### Searching crystals of space group Pmm2 that contain platinum for a chosen transverse speed of sound

We are looking for a crystal with a transverse speed of sound of 2.05 km/s, within 0.03 km/s, among 14 crystals of space group Pmm2 that contain platinum. The transverse speed of sound of each candidate is calculated with EAM in LAMMPS, one by one.

Earlier calculations already give the volume per atom of each candidate, as listed below.

\begin{tabular}{lr}
\hline
candidate & volume per atom (Å³) \\
\hline
Fe2NiPt & 11.745 \\
FeCoPt2 & 12.880 \\
Fe5Ni4AgPt2 & 12.210 \\
Fe3Ni4Pd2Pt3 & 12.559 \\
NiCu2Pt & 11.766 \\
CoNiPt2 & 12.813 \\
Fe3Co4Ni4Pt & 11.335 \\
Fe2Ni5Pt & 11.300 \\
Cu4Ag3Pt & 14.340 \\
Fe3CoNi5Pt3 & 11.657 \\
Co2Ni3Pd2Pt & 12.424 \\
Ni2PdPt & 12.735 \\
Fe2PdPt & 12.895 \\
Co3Ni2Pt3 & 12.229 \\
\hline
\end{tabular}

For crystals of space group Pmm2 that contain platinum, earlier results show that volume per atom and transverse speed of sound tend to move in opposite directions: a larger volume per atom mostly means a lower transverse speed of sound. We use this to pick the next candidate. Our first calculation, for Fe2PdPt, gives 1.74 km/s. That falls short of the target, which points to a smaller volume per atom. The choice is NiCu2Pt, with a volume per atom of 11.766 Å³, and it comes out at 2.07 km/s. That matches the target of 2.05 km/s, so this crystal is the one the search was after.